### Tuning GaInO3 (Cmc2_1) to a target minimum direct gap by way of the strain along [100] under uniaxial stress

Target: a minimum direct gap of 3.45 eV for GaInO3 (Cmc2_1), within 0.01 eV, to be reached by adjusting the strain along [100] under uniaxial stress. Runs use HSE06+D3(BJ) in the unnamed plane-wave code. Calculations are available at -1.5, -0.75, 0, +0.75 and +1.5 % and at no other settings.

At 0 % the result is 3.49 eV.

The value is above the target. A single run says nothing about direction, so -0.75 % is tried as well and gives 3.52 eV.

The last two runs give a linear estimate of about +1.00 %. Nearest available: +0.75 %, with 3.45 eV.

Target reached within the tolerance after three runs, so no further runs are needed.